# Finding the strain along [110] under uniaxial stress at which ScAlGaN3 (I4mm) has the desired volume per atom

At what strain along [110] under uniaxial stress does the volume per atom of ScAlGaN3 (I4mm) reach 10.12 Å³, within 0.01 Å³? This is determined by calculations with PBE in VASP. Calculations are possible at -3, -1.5, 0, +1.5 and +3 % and at no other settings.

The first run, at 0 %, gives 10.06 Å³. It is known that stretching a crystal usually gives it more volume. With the current value too low, this points to +1.5 % as the next setting, which gives 10.12 Å³. This agrees with the target of 10.12 Å³ within the tolerance. The search stops.